The question here is at which pressure the volume per atom of MgGeO3 (P4mm) reaches 10.912 Å³, within 0.007 Å³. I answered it with LDA calculations in SIESTA 5.4.2. Results can be computed for 0, 0.5, 1 and 1.5 GPa, but not for any other setting.

I started at 0 GPa. This gives 11.041 Å³. So far the result is too high. Since pressure lowers the volume per atom, the next setting should be 0.5 GPa. The run with 0.5 GPa gives 10.997 Å³. A straight line through the last two runs reaches the target at about 1.47 GPa. The nearest available setting is 1.5 GPa. It gives 10.909 Å³. This value is close enough to 10.912 Å³. No further runs are needed.